Which of the crystals of space group Fmm2 has the wanted effective electron mass

The task is to pick from 9 crystals of space group Fmm2 one whose effective electron mass is 0.70 mₑ, to within 0.03 mₑ. I run PBEsol calculations in GPAW for one candidate after another.

Here is the band gap of each candidate as known from earlier calculations.

\begin{tabular}{lr}
\hline
candidate & band gap (eV) \\
\hline
Rb2Hf2Au2PN3 & 0.7 \\
Na2Ga2Te3Se & 0.4 \\
Al2In2As3P & 0.9 \\
Cs2Ni3P2I2 & 1.3 \\
Zn2Cd2Se3S & 0.8 \\
Na4PC4N3 & 3.1 \\
Zn2Cd2TeSeS2 & 0.7 \\
Zn2Cd2SeS3 & 1.2 \\
NbTl3Se2S2 & 1.5 \\
\hline
\end{tabular}

I choose using a trend from earlier results for crystals of space group Fmm2: where the band gap is larger, the effective electron mass is mostly larger as well.

First I calculate Al2In2As3P: 0.08 mₑ. The value is too low, so the next candidate is NbTl3Se2S2, with a larger band gap of 1.5 eV. It yields 0.70 mₑ. This is the crystal I was looking for, found after two runs.